The candidates are 12 crystals that contain molybdenum. The goal is an elastic constant C33 of 47.29 GPa, within 0.70 GPa. We calculate the elastic constant C33 of one candidate after another, with PBE+D3(BJ) in the unnamed plane-wave code.

We already have the mean nearest-neighbour distance of each candidate from earlier calculations. They are listed below.

| candidate | structure | mean nearest-neighbour distance (Å) |
|---|---|---|
| CrMoS4 | P-6m2 | 2.3419 |
| MoPI | P6_3mc | 2.5481 |
| Mo2TeSe3 | P-3m1 | 2.5615 |
| ReMo3S8 | P-6m2 | 2.3984 |
| WMo3S8 | P-6m2 | 2.4015 |
| V2Mo2O11 | R-3m | 1.7736 |
| WMoO4 | P-3m1 | 2.0390 |
| WMoTe4 | P-6m2 | 2.7197 |
| W2Mo2TeSe6S | P3m1 | 2.5276 |
| MoSeS | P-3m1 | 2.4441 |
| MoSO | P4/nmm | 2.2479 |
| Ta2Mo2TeSe7 | P3m1 | 2.5773 |

The rule for crystals that contain molybdenum is simple. A larger mean nearest-neighbour distance mostly comes with a higher elastic constant C33. So mean nearest-neighbour distance guides the search. We begin with MoSeS and get 63.97 GPa. That is too high. So a crystal with a smaller mean nearest-neighbour distance is next: MoSO, with 2.2479 Å. It gives 73.97 GPa. This is further from the target, not closer. So the mean nearest-neighbour distance is not the only factor. We go on with the search after MoSO. As the value exceeds the target, a crystal with a smaller mean nearest-neighbour distance is chosen next. This is WMoO4, at 2.0390 Å, and the result is 56.90 GPa. Above the target. The next candidate, V2Mo2O11, has a smaller mean nearest-neighbour distance of 1.7736 Å. It gives 47.19 GPa. The result meets 47.29 GPa. This is the crystal we sought, found after four runs.